Finding a target mean nearest-neighbour distance among crystals that contain copper

Our goal is a mean nearest-neighbour distance of 2.305 Å, within 0.020 Å, among 10 crystals that contain copper. We compute the mean nearest-neighbour distance of one candidate after another with PBEsol in GPAW.

Our starting point is the mean atomic mass of each candidate, listed below.

```
candidate      structure  mean atomic mass (u)
ZrCu                  Cm                    77
Al2CuIr           P4/mmm                    77
CuAsS2             P-4m2                    51
ZnCuAs      half-Heusler                    68
ZrMnCu2             P4mm                    68
TiNb2CoCu6          P4mm                    67
InCuPb2           P4/mmm                   148
NiCuCl4             Cmmm                    44
LaCu2Si2          I4/mmm                    64
TaCu                R-3m                   122
```

Among crystals that contain copper, a higher mean atomic mass mostly goes with a larger mean nearest-neighbour distance, according to earlier results. This guides our next pick.

1. Our first choice, Al2CuIr, yields 2.571 Å.
2. The value is too high. Next comes NiCuCl4, whose mean atomic mass of 44 u is lower, and it gives 2.314 Å.

So this is the crystal we want. The search takes two runs in total.